The question is at which pressure the volume per atom of TiCu (P4/nmm) reaches 13.270 Å³, within 0.050 Å³. We answer it with PET-OMAD-S calculations in UPET 0.3.1. Any run has to use one of 0, 3, 6 and 12 GPa. Settings in between are not available.

Starting from 3 GPa, we obtain 13.522 Å³.
The current value is too high, and pressure lowers the volume per atom. So the next run uses 6 GPa. The result is 13.258 Å³.
The result matches 13.270 Å³ within the tolerance, which ends the search after two runs.